### The volume per atom of BaBiO3 (C2/m) as a function of strain along [001] under uniaxial stress

At which strain along [001] under uniaxial stress the volume per atom of BaBiO3 (C2/m) reaches 16.704 Å³, within 0.010 Å³, is determined below by a series of r2SCAN calculations in VASP 6.6.1. The available runs are restricted to the settings 0, +1.5, +3 and +4.5 %.

A first calculation at 0 % gives 16.617 Å³. It is known that stretching a crystal usually gives it more volume. With the present value too low, the appropriate next setting is +1.5 %, and it gives 16.706 Å³. This lies within the tolerance, and the search is complete after two runs.